# Which pressure gives ScS (rock salt) the mean nearest-neighbour distance we want

Goal: find the pressure at which the mean nearest-neighbour distance of ScS (rock salt) is 2.597 Å, give or take 0.003 Å. The calculations are done with r2SCAN in the unnamed code. Runs can only be done at the following settings: 0, 2, 4 and 8 GPa.

Our first run is at 0 GPa, with a result of 2.604 Å. We know that pressure usually brings the atoms closer together. With the current value too high, that points toward 4 GPa, which comes out at 2.574 Å. Since the target falls between 0 GPa and 4 GPa, the next run is at 2 GPa, in between. The result is 2.588 Å. No setting hits the target here. 0 GPa and 2 GPa sit next to each other and their results bracket 2.597 Å, yet both miss the tolerance. The nearest one is 0 GPa, at 2.604 Å, and interpolating linearly between them puts the target at roughly 0.9 GPa.